Among 11 crystals that contain barium, we look for one with a shear modulus of 13.97 GPa ± 3.00 GPa. Candidates are calculated one by one with PBEsol in VASP 6.6.1.

Each candidate's formation energy, as found in earlier calculations, is given in the table.

```
candidate          structure  formation energy (eV/atom)
Ba2TiSnO6               P4mm                     -2.7712
Ba3HfSn2O9             P-3m1                     -2.7217
BaO                NiAs type                     -2.6378
BaMo2PbO8                I-4                     -2.2572
BaPd                    Cmcm                     -0.5111
BaLiSb                 P-6m2                     -0.9200
BaFeO3      cubic perovskite                     -2.0501
BaNa2NCl              P4/mmm                     -0.7330
BaMg2               P6_3/mmc                     -0.1041
BaNaF3      cubic perovskite                     -3.2952
BaSnTe2                 R-3m                     -0.9595
```

Guide: among crystals that contain barium, earlier results link a higher formation energy with a lower shear modulus in most cases.

1. The search starts with Ba2TiSnO6, which gives 94.49 GPa.
2. The result is above the target. A higher formation energy is needed, so BaMg2 (-0.1041 eV/atom) comes next and gives 14.48 GPa.

With this result the target 13.97 GPa is met, and this crystal is the answer.